From 11 crystals of space group I-4m2, a crystal is to be identified whose mean nearest-neighbour distance is 1.91 Å, within 0.04 Å. The mean nearest-neighbour distance is obtained one candidate at a time from PBE calculations in VASP 6.6.1.

The mean atomic mass is known for every candidate and is given in the following table.

```
candidate   mean atomic mass (u)
SnSb2Te2S2                  97.4
Al2InAs2N                   55.4
Ga2SbAsN2                   60.7
Al2Ga3N5                    33.3
La3Ti2N3O4                  51.5
TiMoC                       51.9
SiPb                       117.6
Ga2GeTe4                   103.2
AlIn2SbP2                   73.4
B8Bi3SbAs4                  70.9
LaTi2TaO8                   45.3
```

Among crystals of space group I-4m2, a higher mean atomic mass has in earlier results mostly gone with a larger mean nearest-neighbour distance, and the search is guided accordingly.

Starting with Al2InAs2N, the calculated mean nearest-neighbour distance is 2.28 Å.

To lower the result, the search moves to a lower mean atomic mass: Al2Ga3N5, with 33.3 u, gives 1.94 Å.

The result matches the target of 1.91 Å within the tolerance, so this crystal is the one looked for, found after two runs.